Finding the pressure that gives ZrMoO5 (I4mm) the wanted mean nearest-neighbour distance

We want to find the pressure at which ZrMoO5 (I4mm) has a mean nearest-neighbour distance of 1.8145 Å, give or take 0.0020 Å. To find it, we run PBEsol in GPAW. We can only run the calculation at a fixed set of settings, namely 0, 4, 8 and 12 GPa.

The first run, at 8 GPa, gives 1.8214 Å.

The current value is too high. It is known that pressure usually brings the atoms closer together. Following that, the next setting is 12 GPa, with a result of 1.8133 Å.

This is close enough to the target of 1.8145 Å, and we can stop.

An interpolation between the runs puts an exact 1.8145 Å at roughly 11.41 GPa.